This work finds, by PBEsol calculations with VASP, the share of Cd replaced by Mg for which the shear modulus of CdO (rock salt) equals 60 GPa to within 4 GPa. Runs are available at 0, 25, 50, 75 and 100 % and at no intermediate values.

At 50 %, the initial calculation yields 70 GPa. Above target after one run, the search continues at 25 %, with a result of 58 GPa. Since this matches the target of 60 GPa within the tolerance, no further runs are needed. An interpolation between the runs places the exact value of 60 GPa near 29.2 %.